# Finding the biaxial strain in the (0001) plane at which MnB2 (P6/mmm) reached a chosen maximum atomic spin moment

In this example we wanted to know at which biaxial strain in the (0001) plane the maximum atomic spin moment of MnB2 (P6/mmm) reached 2.150 μB, within 0.008 μB. We answered this with PBEsol calculations in Quantum ESPRESSO. We could only run calculations at -3, -1.5, 0, +1.5 and +3 %, so we limited the search to these settings.

Our first run was at 0 %. It gave 2.113 μB. Too low. One run did not tell us the direction, so we made a second one at +1.5 % and got 2.147 μB. That was close enough, and the search ended here.